Selection of a crystal by density from crystals that contain nitrogen

Calculations with PBEsol in VASP were made for one candidate after another, to find among 13 crystals that contain nitrogen one with a density of 7.89 g/cm³ within 0.20 g/cm³.

For all candidates, the mean atomic mass had been known in advance:

\begin{tabular}{lr}
\hline
candidate & mean atomic mass (u) \\
\hline
CsN (P4/mmm) & 73.46 \\
YN2 (P6/mmm) & 38.97 \\
YAl3N4 (Cmc2\_1) & 28.23 \\
GaIn3N4 (Cm) & 58.78 \\
ZrNbN2 (R-3m) & 53.04 \\
AlN (Cmc2\_1) & 20.49 \\
TcN2 (fluorite) & 41.67 \\
TiIN (Pmmn) & 62.92 \\
LaB2N3 (P-3m1) & 33.76 \\
NaFeN (P6\_3mc) & 30.95 \\
ScAl3N4 (P-1) & 22.74 \\
ZnSn2N2 (P-4m2) & 66.16 \\
Ga2InN3 (P-3m1) & 49.38 \\
\hline
\end{tabular}

For crystals that contain nitrogen, earlier results showed that the density was mostly higher where the mean atomic mass was higher. The search made use of this. Calculation began with TcN2, whose density came out at 7.46 g/cm³. The value lay below the target. Ga2InN3, with a higher mean atomic mass of 49.38 u, was calculated next and gave 7.85 g/cm³. This crystal met the tolerance, and the search stopped after two runs.